Problem: find the pressure at which the mean nearest-neighbour distance of CaMg2Bi2 (P-3m1) reaches 2.98 Å within 0.01 Å. The mean nearest-neighbour distance is calculated with PBEsol in SIESTA. Only the settings 0, 1, 2 and 4 GPa can be computed.

Starting at 0 GPa, the result is 3.00 Å. It is known that pressure usually brings the atoms closer together. With the present value too high, the next run uses 2 GPa and gives 2.96 Å. From the last two runs a linear estimate gives about 1.0 GPa, so the next run is at 1 GPa, the nearest setting to it. It returns 2.98 Å. The result lies within the tolerance, so the search ends here.